**Finding the pressure that gives Zr3ZnCu2 (Fd-3m) the wanted volume per atom**

We want to find the pressure that brings the volume per atom of Zr3ZnCu2 (Fd-3m) to 15.92 Å³, within 0.07 Å³. The volume per atom is calculated with PBEsol, using Quantum ESPRESSO 7.5. Runs are possible at 0, 3, 6 and 9 GPa and at no other setting.

A first run at 0 GPa gives 16.83 Å³. With the result too high, the choice of the next setting follows from the fact that pressure lowers the volume per atom. Running 3 GPa gives 16.46 Å³. A straight line through the last two runs reaches the target at about 7.4 GPa. The nearest available setting is 6 GPa, which gives 16.13 Å³. The straight line through the last two points crosses the target at about 7.9 GPa. Running at 9 GPa, the closest available setting, gives 15.80 Å³. The target of 15.92 Å³ falls between the results of neighbouring settings 6 GPa and 9 GPa. Neither of these is within the tolerance, and there is no setting in between, so the search stops here. The closer of the two is 9 GPa, with 15.80 Å³. On a straight line between the two results, 15.92 Å³ would be reached at about 7.9 GPa.